Which of the films with (110) faces has the wanted electron affinity

The task is to find, among 8 films with (110) faces, one whose electron affinity is 2.831 eV within 0.100 eV. The electron affinity comes from HSE06@PBE calculations in GPAW, run for one candidate at a time. The crystal structures were relaxed with r2SCAN beforehand, and these calculations use those geometries.

Here is the band gap of each candidate, taken from earlier calculations:

```
candidate,crystal structure,film,band gap (eV)
BAs(110),zinc blende,6.8 Å,1.261
AgGaS2(110),I-42d,8.2 Å,2.873
AgInTe2(110),I-42d,4.5 Å,2.370
Cd3SeS2(110),Cmc2_1,18.8 Å,2.139
MgPb2Te2Se(110),I4mm,9.4 Å,1.181
CsTlICl(110),P4mm,13.7 Å,3.689
AlPO4(110),C222_1,10.2 Å,7.163
CsKF2(110),P4/mmm,11.4 Å,6.246
```

The choice follows a trend seen in earlier results for films with (110) faces: those with a larger band gap mostly have a smaller electron affinity. Starting with Cd3SeS2(110), the calculated electron affinity is 4.391 eV. The result is above the target, so I moved to a crystal with a larger band gap, namely CsTlICl(110) at 3.689 eV. It gives 1.742 eV. A linear estimate from the last two points places the target near a band gap of 3.052 eV. The nearest candidate left is AgGaS2(110) (2.873 eV), which gives 3.939 eV. After three runs, the search ends without a match. Going by the results so far and the rule that guided the search, the crystal we want should have a band gap between 2.873 eV and 3.689 eV, but none of the untried candidates falls in that window. The closest result was that of CsTlICl(110), at 1.742 eV.